# Looking through crystals of four elements for a set value of minimum direct gap

Which of these 15 crystals of four elements comes to a minimum direct gap of 3.13 eV within 0.10 eV? Candidates are taken one at a time, with PW91 calculations in SIESTA. These runs used structures relaxed previously with PBE. The mean atomic mass is available for all the candidates, as follows.

\begin{tabular}{lrr}
\hline
candidate & structure & mean atomic mass (u) \\
\hline
Sc2AlInO6 & R3 & 32.8 \\
Zr2HfGeO8 & Amm2 & 46.8 \\
SrSc2SnO6 & R32 & 39.2 \\
CsLuTeSe & Pmm2 & 128.6 \\
BaZrAl2O6 & R32 & 37.9 \\
Al3Ga2Sb3As2 & Cm & 73.6 \\
CaZr2SnO6 & P4/mmm & 43.7 \\
Sc2CdSi2O8 & P-3c1 & 29.7 \\
LaSc2AlO6 & R3 & 35.2 \\
SrLu2SnO6 & R32 & 65.2 \\
Cs2TlBiF6 & Fm-3m & 79.3 \\
BaSrHf2O6 & Fm-3m & 67.8 \\
Sr2HfSnO6 & P4/m & 56.8 \\
YScGaN3 & P3m1 & 40.9 \\
Ge2Bi2Te4S & Cm & 122.9 \\
\hline
\end{tabular}

Earlier results for crystals of four elements show that those with a higher mean atomic mass mostly have a smaller minimum direct gap, which guides the choice here.

A first run on Sr2HfSnO6 returns a minimum direct gap of 3.56 eV. As the result is above the target, the next candidate should have a higher mean atomic mass. BaSrHf2O6, at 67.8 u, comes out at 3.59 eV. BaSrHf2O6 does not follow the rule of thumb: its result is further from the target. Mean atomic mass alone is not enough to guide the choice, and we go on. Since that is too high, Cs2TlBiF6 is run next for its higher mean atomic mass (79.3 u). It gives 3.14 eV. This crystal meets the target of 3.13 eV, so no further candidates need checking.